A wanted band gap for SrCaO2 (P-6m2) by adjusting the thickness of a film with (11-20) faces

Calculations with PBE+D3(BJ) in GPAW 26.7.0 are used to find the thickness of a film with (11-20) faces at which the band gap of SrCaO2 (P-6m2) equals 0.787 eV within 0.020 eV. Geometries come from a prior relaxation with PBEsol. The available settings are 3.4, 5.1, 6.8 and 8.5 Å. No other setting can be run.

The search begins at 6.8 Å, with a result of 0.950 eV. Too high, but the direction is not yet clear from a single run. A second run at 5.1 Å gives 0.796 eV. That result is within the tolerance, and the search stops after two runs.